Minimum direct gap of WMo3O12 (single layer) as a function of biaxial strain in its plane

Search over biaxial strain in its plane for WMo3O12 (single layer). Target minimum direct gap: 3.89 eV ± 0.08 eV. Method GLLB-SC, program GPAW 26.7.0. Geometry came from a prior r2SCAN relaxation. Only -2, -1, 0, +1 and +2 % are open for calculation.

First run at 0 % gives 3.74 eV. Result too low, direction unknown. At -2 %: 3.51 eV.

Drawing a line through the last two results gives about +1.3 %. At +1 % the result is 4.12 eV. 0 % and +1 % are adjacent settings whose results enclose 3.89 eV. Neither is within tolerance, so the search stops without a match. 0 % is nearer, at 3.74 eV. By linear interpolation the target would be reached at about +0.4 %.